I searched 11 crystals that contain tin for one with a band gap of 1.33 eV, allowing 0.05 eV either way. The band gap of each candidate came from a separate rVV10 calculation in the unnamed code. The table below lists the formation energy for each candidate, as known from earlier calculations.

```
candidate	structure	formation energy (eV/atom)
Ge6Sn2Te3Se5	Pm	-0.2344
ZnCuSn2O4	P4/nmm	-1.1410
SnPbO2	Cm	-1.2698
SnO	Cmce	-1.3244
Sn4SeS7	P3m1	-0.4694
SnPb3O4	I4mm	-1.2995
W2Sn2Te3SeS4	P3m1	-0.1936
GeSn5C4	P3m1	0.7590
ZnGeSn2O4	P4/nmm	-1.3021
GeSnBr4	P4/nmm	-0.7949
HfSiSnC	R3m	0.2642
```

Among crystals that contain tin, a higher formation energy has mostly gone with a smaller band gap in earlier results. I used that to guide the choice.

1. The search begins with ZnCuSn2O4. Its band gap is 0.00 eV.
2. The value is too low. Going to a lower formation energy leads to SnO at -1.3244 eV/atom, which gives 1.35 eV.

That is close enough to 1.33 eV, so the search stops with this crystal.